Search over strain along [0001] under uniaxial stress for Al2GaN3 (P3m1). Target maximum zone-centre phonon frequency without LO shift: 739 cm⁻¹ within 2 cm⁻¹. Each run is a PBEsol calculation in VASP. The choice is limited to 0, +1, +2 and +3 %. Runs at other settings are not possible.

Run 1, at 0 %: 773 cm⁻¹.

Run one was at an extreme setting. The value was above the target. Only one direction is left to search. +1 % was tried next. Result: 762 cm⁻¹.

A straight line through the last two runs reaches the target at about +3.1 %. The nearest available setting is +3 %. It gives 739 cm⁻¹.

This is close enough. The search is complete after three runs.

All runs are listed below in the order they were made.

\begin{tabular}{lr}
\hline
strain (\%) & max. phonon at Γ, no LO shift (cm⁻¹) \\
\hline
0 & 773 \\
1 & 762 \\
3 & 739 \\
\hline
\end{tabular}